Among 8 crystals that contain sulfur, which reaches an effective hole mass of 0.318 mₑ to within 0.040 mₑ? Calculations with VASP 6.6.1 at the r2SCAN-L level, one crystal at a time, decide it.

From earlier calculations, the candidates have the following band gaps:

```
candidate   structure  band gap (eV)
AlCd2AgS4       I-42m           1.56
MgHgS2          I-42d           1.50
Zn3TeS2          P3m1           0.58
Zn4CdSe3S2      I-4m2           1.52
ZnBeS2          I-42d           3.45
GeS2         P4_12_12           1.92
Zn2AlAgS4       I-42m           2.17
Mg2ScCuS4       I-42m           2.07
```

The choice is guided by earlier results for crystals that contain sulfur: where the band gap is larger, the effective hole mass is mostly larger.

First up is Zn2AlAgS4: 0.719 mₑ.

Too high. Next is AlCd2AgS4, with the smaller band gap of 1.56 eV, giving 1.368 mₑ.

Contrary to the rule of thumb, AlCd2AgS4 moved the result away from the target. The band gap alone does not decide, and the search continues. Since the value is too high, we pick Zn3TeS2 with its smaller band gap (0.58 eV) and obtain 0.301 mₑ.

That matches 0.318 mₑ within tolerance, and this crystal is the one looked for, found after three runs.